Here the task is to pick, out of 12 crystals of three elements, one whose density is 3.3 g/cm³, within 0.3 g/cm³. Each candidate is run separately with r2SCAN in GPAW.

The mean atomic mass is already known for every candidate, as listed below.

| candidate | mean atomic mass (u) |
|---|---|
| Ge3Te2Se (P-3m1) | 92.01 |
| Ge7TeSe6 (C2/m) | 79.27 |
| ZrTi9Ge6 (Amm2) | 59.86 |
| Co3PtSi8 (Cmmm) | 49.71 |
| ScAg2Au (Heusler) | 114.42 |
| AlB3As4 (P-43m) | 44.89 |
| KNbSe3 (R3m) | 73.78 |
| Hf2VC3 (P2/m) | 73.99 |
| Ta4NbN5 (P-6m2) | 88.67 |
| Li3TlTe3 (Pm-3m) | 86.86 |
| Ti3AlSi (Pm-3m) | 39.73 |
| HfGe2Sn (R3m) | 110.61 |

For crystals of three elements, earlier results suggest that a higher mean atomic mass usually comes with a higher density, so the choice follows that trend.

I began with Hf2VC3 and got a density of 10.8 g/cm³. Since the result is above the target, I picked Ti3AlSi, with a lower mean atomic mass of 39.73 u, and got 3.4 g/cm³. With that, the search is over, since this crystal meets the target within tolerance.